The question is at which shear strain between [110] and [001] the maximum zone-centre phonon frequency without LO shift of BaSnO3 (cubic perovskite) reaches 623 cm⁻¹, within 1 cm⁻¹. I answered it with PBEsol calculations in VASP 6.6.1. The set of possible settings is fixed: 0, +1.5, +3 and +4.5 %.

At 0 %, the first calculation gives 617 cm⁻¹. The first result, taken at the outermost setting, was under the target. The search can only move one way from there, so +3 % followed, giving 623 cm⁻¹. That result is within the tolerance of the target, which ends the search.